## The mean nearest-neighbour distance of CuRh2Sn (Heusler) as a function of the biaxial strain in the (001) plane

Using PBE in VASP, we seek the biaxial strain in the (001) plane for which the mean nearest-neighbour distance of CuRh2Sn (Heusler) comes to 2.6921 Å, allowing a tolerance of 0.0010 Å. Because the runs could be performed only at 0, +1.2, +2.4 and +3.6 %, the search for the wanted value is restricted to these settings.

A first calculation at +3.6 % gives 2.7212 Å. The value so far was too high. Because stretching a crystal usually moves its atoms apart, the next run used +1.2 %, which gave 2.7001 Å.

A straight line through the last two runs reaches the target at about +0.3 %. The nearest available setting is 0 %, which gives 2.6924 Å. The value is therefore acceptable, and the search concludes after three runs in total.

For reference, the runs discussed so far are gathered below in the sequence in which they were performed.

<table>
<tr><th>strain (%)</th><th>mean nearest-neighbour distance (Å)</th></tr>
<tr><td>3.6</td><td>2.7212</td></tr>
<tr><td>1.2</td><td>2.7001</td></tr>
<tr><td>0</td><td>2.6924</td></tr>
</table>